## Tuning the lattice parameter a of Sr3CrN3 (P6_3/m) by pressure

Calculations with PBE in VASP are used to find the pressure that brings the lattice parameter a of Sr3CrN3 (P6_3/m) to 7.5799 Å, within 0.0200 Å. Calculations can be done at 0, 2.5, 5 and 10 GPa and at no other setting.

A first calculation at 0 GPa yields 7.8272 Å. It is known that pressure usually shortens the lattice parameters. With the current value too high, the search continues at 2.5 GPa, which yields 7.6788 Å.

A straight line through the two latest results crosses the target near 4.2 GPa. The closest available setting is 5 GPa, and it yields 7.5806 Å. This agrees with 7.5799 Å to within the tolerance, and the search is complete.